**Adjusting biaxial strain in the (0001) plane to reach a chosen volume per atom for NaYSe2 (R-3m)**

We want the biaxial strain in the (0001) plane that brings the volume per atom of NaYSe2 (R-3m) to 25.39 Å³, give or take 0.04 Å³. Calculations with PBE, run in CP2K 2026.2, are used to find it. Only -2.4, -1.6, -0.8 and 0 % are on offer as run settings.

First run at −1.6 %: 25.67 Å³. Because stretching a crystal usually gives it more volume, and the current value is too high, −2.4 % is the setting to try next. It gives 25.39 Å³. That is near enough to 25.39 Å³. Search finished after two runs.